Target: a volume per atom of 12.71 Å³ for ScTaSn2O6 (Fm-3m), within 0.06 Å³. The pressure is varied, and each run is calculated with r2SCAN in VASP. Results can be obtained for 0, 5, 10 and 20 GPa, but not for intermediate or other settings.

At 0 GPa, the first run yields 13.37 Å³. The current value is too high, and pressure lowers the volume per atom. The search therefore moves to 5 GPa, which yields 13.01 Å³. By linear estimate from the last two runs, the target lies at about 9.2 GPa. The run at 10 GPa, the nearest setting available, gives 12.69 Å³. At 10 GPa, with 12.69 Å³, the target is met. In total, three runs were needed.

All runs described above, in the order performed:

```json
[
  {"pressure (GPa)": 0, "volume per atom (Å³)": 13.37},
  {"pressure (GPa)": 5, "volume per atom (Å³)": 13.01},
  {"pressure (GPa)": 10, "volume per atom (Å³)": 12.69}
]
```